# Which of the crystals that contain tin has the wanted mean nearest-neighbour distance

We're looking among 13 crystals that contain tin for one with a mean nearest-neighbour distance of 2.500 Å, give or take 0.020 Å. Each candidate is calculated with PET-OMat-S in UPET, one after the other.

We start with the mean atomic mass, which is known for all of them.

| candidate | structure | mean atomic mass (u) |
|---|---|---|
| MgSnP2 | I-42d | 51.24 |
| IrSn4 | Ccce | 133.41 |
| Ti2NiSn | Ama2 | 68.28 |
| Ni3Cu2AuSn2 | Pm | 92.20 |
| Ni3Au3Sn2 | Pmm2 | 125.55 |
| GeSnTeSe | P1 | 99.48 |
| Si4GeSn2C5 | Pm | 40.20 |
| Si2GeSn | P-4m2 | 61.88 |
| CoAgAu4Sn6 | P3m1 | 138.91 |
| PtSnSe | P2_13 | 130.92 |
| Sn4Te2SeS | P4/mmm | 105.13 |
| CoNiSn2 | P4/mmm | 88.76 |
| ZrSnTe4 | Cmmm | 120.06 |

So for crystals that contain tin, the earlier results suggest a rule: when the mean atomic mass is higher, the mean nearest-neighbour distance is mostly larger too. We use that to pick candidates.

Let's begin with Si4GeSn2C5. Its mean nearest-neighbour distance is 1.972 Å. The value is below the target, so we move to GeSnTeSe, with its higher mean atomic mass of 99.48 u. It gives 2.756 Å. Fitting a straight line through the last two results gives a mean atomic mass near 80.12 u. We pick CoNiSn2, at 88.76 u, the nearest one left, and get 2.744 Å. Since that's too high, we look for a lower mean atomic mass. For Si2GeSn the mean atomic mass is 61.88 u, and the result is 2.498 Å. Since the result is within the tolerance of the target value, this is the crystal we wanted.